Among 11 crystals that contain tantalum, we look for one that reaches a density of states near the Fermi level of 0.27 states/eV per atom, within 0.01 states/eV per atom, calculating each candidate with HSE12s in the unnamed plane-wave code. Earlier calculations provide the following values of the volume per atom for the candidates.

| candidate | structure | volume per atom (Å³) |
|---|---|---|
| TiTaSi4 | F222 | 14.079 |
| TaVGe | I4/mmm | 15.940 |
| Ta3WSi2 | Fmm2 | 15.518 |
| Ta2C | P-31m | 13.676 |
| TaMo3N4 | P-3m1 | 9.890 |
| TiTaMo4 | Cmmm | 15.785 |
| HfTaGe | I4/mmm | 18.281 |
| TaNbGe | I4/mmm | 17.148 |
| Ta3In | P4/mmm | 18.692 |
| TaRuGe | P-6m2 | 15.037 |
| TaWMo4 | Cmmm | 15.779 |

Among crystals that contain tantalum, a larger volume per atom mostly goes with a higher density of states near the Fermi level, as earlier results show. The search uses this to choose its candidates.

1. For Ta3In, the first candidate, the calculated density of states near the Fermi level is 0.43 states/eV per atom.
2. Since the value is too high, we choose Ta3WSi2, with a smaller volume per atom of 15.518 Å³. The calculation gives 0.53 states/eV per atom.
3. Here the rule of thumb fails: Ta3WSi2 moves away from the target, which shows that the volume per atom is only part of the picture. A smaller volume per atom should bring the value down, so we try TaMo3N4 (9.890 Å³) and find 0.27 states/eV per atom.

TaMo3N4 reaches 0.27 states/eV per atom, close enough to 0.27 states/eV per atom, and so ends the search after three runs.